# Finding the biaxial strain in the (0001) plane that sets the strain normal to the plane of SiGe (R-3m)

At which biaxial strain in the (0001) plane does the strain normal to the plane of SiGe (R-3m) reach -0.379 %, within 0.050 %? We answer this with PET-MAD-S 1.6 calculations in UPET 0.3.1. The available settings are -1, -0.5, +0.5 and +1 %. No other settings can be run.

A first calculation at -0.5 % returns 0.249 %. The value so far is too high. Since a crystal that is stretched in a plane usually gets thinner across it, the next setting is +0.5 %. It gives -0.243 %. The linear estimate is about +0.78 %. We use +1 %, the nearest setting, and obtain -0.480 %. Between +0.5 % and +1 % there is no further setting to try. Their results enclose the target of -0.379 %, yet neither meets the tolerance. The best is +1 %, at -0.480 %. A linear estimate puts the target at about +0.79 %.